A maximum gap near the Fermi level of 0.82 eV, within 0.06 eV, was sought among 8 point defects in crystals that contain gallium by calculating one candidate at a time with r2SCAN in the unnamed code. The candidates are listed below together with their distance to the site's neighbours, as determined in earlier calculations.

```json
[
  {"candidate": "GaAlP2", "crystal structure": "P3m1", "defect": "Mg-doped, cell of 36 atoms", "mean distance to neighbours (Å)": 2.49},
  {"candidate": "ZnGaNO", "crystal structure": "Pca2_1", "defect": "P-doped, cell of 32 atoms", "mean distance to neighbours (Å)": 2.23},
  {"candidate": "Ga2CuAgTe2Se2", "crystal structure": "C2", "defect": "Sb-doped, cell of 40 atoms", "mean distance to neighbours (Å)": 2.60},
  {"candidate": "Ga7InAs8", "crystal structure": "Cm", "defect": "Si-doped, cell of 32 atoms", "mean distance to neighbours (Å)": 2.42},
  {"candidate": "Al2GaAsP2", "crystal structure": "I-4m2", "defect": "25% Pb", "mean distance to neighbours (Å)": 2.72},
  {"candidate": "InGaZnO4", "crystal structure": "R3m", "defect": "Li-doped, cell of 49 atoms", "mean distance to neighbours (Å)": 2.05},
  {"candidate": "GaCuSe2", "crystal structure": "I-42d", "defect": "Ir-doped, cell of 32 atoms", "mean distance to neighbours (Å)": 2.40},
  {"candidate": "Mg2Al3GaO8", "crystal structure": "R-3m", "defect": "Ge-doped, cell of 28 atoms", "mean distance to neighbours (Å)": 2.05}
]
```

In the search, use was made of the tendency, seen in earlier results for point defects in crystals that contain gallium, of a larger distance to the site's neighbours to go mostly with a smaller maximum gap near the Fermi level.

The calculation for Li-doped InGaZnO4, taken first, gave 1.91 eV. A crystal with a larger distance to the site's neighbours was needed after this high value, and Ir-doped GaCuSe2, at 2.40 Å, was calculated, giving 0.29 eV. By a linear estimate from the two latest results, the target corresponds to a distance to the site's neighbours of about 2.29 Å. The closest remaining candidate, P-doped ZnGaNO at 2.23 Å, yielded 1.52 eV. The search for a crystal with a target of 0.82 eV ended without success. It was inferred from the results and from the guiding rule that the distance to the site's neighbours of such a crystal should lie between 2.23 Å and 2.40 Å. No untried candidate was available in this range, and the closest result recorded was Ir-doped GaCuSe2's, at 0.29 eV.